Here we search 10 films that contain silicon for a work function of 4.08 eV, to within 0.04 eV. Each candidate is calculated in turn with PBE, using the unnamed plane-wave code.

The table below shows each candidate's mean nearest-neighbour distance, as found in earlier calculations.

```json
[
  {"candidate": "Ni3IrSi2Ge2(100)", "crystal structure": "I4mm", "film": "11.6 Å", "mean nearest-neighbour distance (Å)": 2.388},
  {"candidate": "CoNiSi2(110)", "crystal structure": "Pmm2", "film": "4.4 Å", "mean nearest-neighbour distance (Å)": 2.305},
  {"candidate": "TiMo2Si6(001)", "crystal structure": "C222", "film": "13.0 Å", "mean nearest-neighbour distance (Å)": 2.515},
  {"candidate": "YNbBe2Si2(11-20)", "crystal structure": "P-3m1", "film": "7.5 Å", "mean nearest-neighbour distance (Å)": 2.368},
  {"candidate": "Ti3Co2NiSi3(110)", "crystal structure": "Amm2", "film": "7.0 Å", "mean nearest-neighbour distance (Å)": 2.323},
  {"candidate": "CoSi2(111)", "crystal structure": "fluorite", "film": "12.4 Å", "mean nearest-neighbour distance (Å)": 2.303},
  {"candidate": "CrCoSi2(001)", "crystal structure": "P2_1", "film": "13.7 Å", "mean nearest-neighbour distance (Å)": 2.321},
  {"candidate": "Ni2Pt2SiGe3(010)", "crystal structure": "–", "film": "11 Å, Si at the surface", "mean nearest-neighbour distance (Å)": 2.414},
  {"candidate": "ZrHf3Si4(100)", "crystal structure": "–", "film": "14 Å, Zr at the surface", "mean nearest-neighbour distance (Å)": 2.573},
  {"candidate": "Ni2Si(110)", "crystal structure": "antifluorite", "film": "16.9 Å", "mean nearest-neighbour distance (Å)": 2.283}
]
```

The choice is guided by a trend seen earlier for films that contain silicon: those with a larger mean nearest-neighbour distance tend to have a smaller work function.

1. For the first candidate, Ni3IrSi2Ge2(100), the calculated work function is 4.74 eV.
2. That is too high, so a crystal with a larger mean nearest-neighbour distance is next: TiMo2Si6(001), whose mean nearest-neighbour distance is 2.515 Å. It gives 4.30 eV.
3. The result is above the target. Moving to a larger mean nearest-neighbour distance, we try ZrHf3Si4(100) (2.573 Å), which gives 2.62 eV.

The search ends without a match. Based on the results so far and the rule guiding the search, the wanted crystal should have a mean nearest-neighbour distance between 2.515 Å and 2.573 Å, but none of the untried candidates falls in that range. The closest result was TiMo2Si6(001)'s, at 4.30 eV. This took three runs in total.